The question here is which of 13 crystals that contain aluminium has a minimum optical phonon frequency of 135 cm⁻¹, within 4 cm⁻¹. The minimum optical phonon frequency is calculated with PET-OMat-S in UPET 0.3.1, one candidate at a time.

Earlier calculations give the bulk modulus for every candidate, as listed in the following table.

| candidate | structure | bulk modulus (GPa) |
|---|---|---|
| AlSb5P6 | Pm | 29.03 |
| Al2CuAsSe2 | I-4m2 | 65.10 |
| AlCu6Bi | Pmm2 | 95.95 |
| AlGa2PN2 | I-4m2 | 127.81 |
| AlIn5SbAs4P | Pm | 48.87 |
| AlMo3 | Cu3Au type | 204.48 |
| Al2In3BN6 | P31m | 159.60 |
| Al3Ga3AsP5 | P1 | 75.70 |
| Al5Sb2P3 | R3m | 63.28 |
| AlIn2As2P5 | R3m | 54.81 |
| Al2GaP2N | Imm2 | 99.75 |
| Ba4Y2ScAlSe10 | Cm | 29.35 |
| Al3As2P | Cmc2_1 | 71.40 |

The choice is guided by a trend seen in earlier results for crystals that contain aluminium: a higher bulk modulus mostly comes with a higher minimum optical phonon frequency.

For Al5Sb2P3, the first candidate, the result is 40 cm⁻¹.

The value lies below the target, so the next candidate should have a higher bulk modulus. We choose AlMo3 (204.48 GPa) and obtain 136 cm⁻¹.

This is the crystal that was sought, so the search ends here.